Selection of a crystal with a target band gap from crystals of four elements

The question addressed here is which of 14 crystals of four elements has a band gap of 3.1 eV, within 0.1 eV. The band gap is calculated with HSE06@PBE in GPAW 26.7.0, one candidate at a time. All values refer to crystal structures that had been relaxed with PBEsol in an earlier step. For all candidates, the mean atomic mass is available beforehand. The values are as follows.

```
candidate            mean atomic mass (u)
Mg2HgSeS2 (Imm2)                    65.38
SrLi2Nb2O7 (Cmcm)                   33.28
KNaGa2O4 (P-1)                      33.19
Li2Mg2AsP (P-4m2)                   28.06
SrZr2SnO6 (P4/mmm)                  48.48
TaNb3N4O4 (Cm)                      48.31
YNbGe2O8 (I-4)                      37.92
YAuSO (P3m1)                        83.48
Ba4NaBi3O (I4/mcm)                 135.03
K2BaSnO4 (C2/m)                     49.78
Zn2HgSeS2 (Imm2)                    79.07
Sr2SeSO2 (R3m)                      53.04
MgZnCd2Se4 (P3m1)                   78.80
AlGa5In2As8 (I-4m2)                 75.29
```

Among crystals of four elements, a higher mean atomic mass has mostly gone with a smaller band gap in earlier results, and the search makes use of this.

1. The first crystal calculated is Ba4NaBi3O, with the result 0.9 eV.
2. The result lies below the target. Moving to a lower mean atomic mass, the next candidate is YAuSO, at 83.48 u, and it gives 1.2 eV.
3. Since the value is too low, a candidate with a lower mean atomic mass follows, namely TaNb3N4O4 with 48.31 u. The calculation gives 3.1 eV.

The search is complete, since this crystal meets the target, 3.1 eV.